Target: a density of 5.238 g/cm³ for Ga2In2Se3S (P3m1), within 0.010 g/cm³, to be reached by adjusting the biaxial strain in the (0001) plane. Runs use PBE+D3(BJ) in the unnamed plane-wave code. Possible settings: -2, -1, 0, +1 and +2 % only.

At 0 % the result is 5.100 g/cm³. Stretching a crystal usually lowers its density. With the current value too low, that points to −1 %, which gives 5.170 g/cm³. The last two runs give a linear estimate of about −2.0 %. Nearest available: −2 %, with 5.244 g/cm³. This is within the tolerance, so the search ends.

The runs, in the sequence they were carried out:

| strain (%) | density (g/cm³) |
|---|---|
| 0 | 5.100 |
| −1 | 5.170 |
| −2 | 5.244 |